Search among 14 crystals that contain sodium for a formation energy of -1.6598 eV/atom, within 0.1000 eV/atom. Each candidate is calculated separately with SevenNet-0, using SevenNet. The following table lists the volume per atom of each candidate, known from earlier calculations.

| candidate | volume per atom (Å³) |
|---|---|
| NaZnHBr2 (Pmmm) | 20.37 |
| RbNaTa2O6 (Amm2) | 13.12 |
| Na4SnO3 (Cc) | 17.28 |
| NaGdTi2O6 (I-42m) | 11.40 |
| RbNa3F4 (Imma) | 16.47 |
| NaBiO3 (R3c) | 13.93 |
| KNa5P2 (P-6m2) | 26.39 |
| Na4Ta3NbO12 (Im-3m) | 12.69 |
| KNaCl2 (P4/mmm) | 28.35 |
| BaNaTi2O6 (P4/mmm) | 12.50 |
| NaLiNb2Se6 (R32) | 24.71 |
| NaLaZr2O6 (P4/mmm) | 14.40 |
| NaN3 (R-3m) | 15.25 |
| Na2TaNbSe6 (R3) | 25.78 |

Among crystals that contain sodium, a larger volume per atom has mostly gone with a higher formation energy in earlier results. The search uses this as a guide.

1. The first candidate is NaLaZr2O6. Its formation energy comes out at -3.1191 eV/atom.
2. The value is below the target. The next candidate, NaLiNb2Se6, has a larger volume per atom of 24.71 Å³ and yields -0.7100 eV/atom.
3. A straight line through the last two results puts the target at a volume per atom of about 20.65 Å³. Of the remaining candidates, NaZnHBr2 comes nearest (20.37 Å³). It gives -0.7886 eV/atom.
4. Too high. Next is a crystal with a smaller volume per atom, namely RbNa3F4 (16.47 Å³), which gives -2.5568 eV/atom.
5. The linear estimate from the last two results is a volume per atom of about 18.45 Å³. The closest remaining candidate is Na4SnO3, at 17.28 Å³, which gives -1.4241 eV/atom.

After five runs, the search stops here. The rule and the results so far place the volume per atom of the wanted crystal between 16.47 Å³ and 17.28 Å³. No untried candidate has a volume per atom in that range. The closest value came from Na4SnO3, with -1.4241 eV/atom.